**Finding the strain along [001] under uniaxial stress that gives Ba2TiSnO6 (P4/mmm) a target mean nearest-neighbour distance**

At what strain along [001] under uniaxial stress does the mean nearest-neighbour distance of Ba2TiSnO6 (P4/mmm) reach 2.1568 Å, to within 0.0005 Å? This is answered with a series of PBEsol calculations in VASP 6.6.1. Only the settings -0.75, 0, +0.75 and +1.5 % are available for runs in this workflow.

We start at +0.75 %, which gives 2.1632 Å. At this point the result is too high. It is known that stretching a crystal usually moves its atoms apart, so the search moves to −0.75 %, obtaining 2.1565 Å. This meets the target of 2.1568 Å within the tolerance, which concludes the search. Between the runs made, the value of 2.1568 Å itself would be reached at approximately −0.683 %.